The question is at which biaxial strain in the (0001) plane the band gap of LiYPCl (R3m) reaches 2.818 eV, within 0.010 eV. This is answered by calculations with HSE06@PBE in GPAW 26.7.0. The structures used were not relaxed with the present method but had been relaxed earlier with PBE+D3(BJ). Runs can only be performed at the following settings: 0, +0.75, +1.5 and +2.25 %.

The first run, at 0 %, gives 2.682 eV.

The first run was made at an extreme of the available settings, and its result was too low. Only settings on one side therefore remain, so +1.5 % was tried next. This gave 2.817 eV. The result is close enough to the target of 2.818 eV, and two runs were needed in total.